To find which of 11 crystals of space group P6_3/mmc reaches an elastic constant C13 of 87.64 GPa within 5.00 GPa, we ran r2SCAN calculations in the unnamed code, one candidate at a time.

Each candidate's mean nearest-neighbour distance had been calculated earlier. These values are given below.

```json
[
  {"candidate": "BaTaS3", "mean nearest-neighbour distance (Å)": 2.68},
  {"candidate": "V4SiC3", "mean nearest-neighbour distance (Å)": 2.10},
  {"candidate": "TaPbS2", "mean nearest-neighbour distance (Å)": 2.59},
  {"candidate": "GaInO3", "mean nearest-neighbour distance (Å)": 1.99},
  {"candidate": "MgWN2", "mean nearest-neighbour distance (Å)": 2.13},
  {"candidate": "Sc2Ge", "mean nearest-neighbour distance (Å)": 2.83},
  {"candidate": "Zr2AlC", "mean nearest-neighbour distance (Å)": 2.49},
  {"candidate": "Rb3Mo2Cl9", "mean nearest-neighbour distance (Å)": 2.65},
  {"candidate": "Rb3W2Cl9", "mean nearest-neighbour distance (Å)": 2.64},
  {"candidate": "Ti3AlC2", "mean nearest-neighbour distance (Å)": 2.23},
  {"candidate": "Nb2SnC", "mean nearest-neighbour distance (Å)": 2.40}
]
```

For crystals of space group P6_3/mmc, earlier results indicated that the elastic constant C13 is mostly lower where the mean nearest-neighbour distance is larger. The choice was guided by this. The search began with Sc2Ge. Its elastic constant C13 was 40.69 GPa. The result fell short of the target, so we went to Rb3W2Cl9, whose mean nearest-neighbour distance of 2.64 Å is smaller. It gave 8.66 GPa. This went the wrong way for Rb3W2Cl9, contrary to the rule of thumb. Clearly the mean nearest-neighbour distance did not account for everything, and the search continued. Since the result was too low, we chose Ti3AlC2, with a smaller mean nearest-neighbour distance (2.23 Å). Its result was 70.88 GPa. From a linear estimate through the last two results, the target lay near a mean nearest-neighbour distance of 2.12 Å. Of the candidates left, MgWN2 came closest with 2.13 Å. It gave 90.63 GPa. This was the crystal we were looking for, so the search ended after four runs.